At which biaxial strain in the (001) plane does the in-plane stress of MgZn2CdO4 (Pm) come to 1.30 GPa, within 0.20 GPa? This is determined below with PBE in VASP. The settings considered here are restricted to -1.6, -0.8, +0.8 and +1.6 %.

The first run, at +1.6 %, yields 2.46 GPa.

It is known that more stretching needs more tensile stress. With the current value too high, the calculation was therefore repeated at -0.8 %, which yielded -1.18 GPa.

A linear estimate from the last two runs places the target near +0.84 %. The closest setting available is +0.8 %, and it yields 1.23 GPa.

The result is therefore sufficiently close to the target of 1.30 GPa, and no further runs were needed.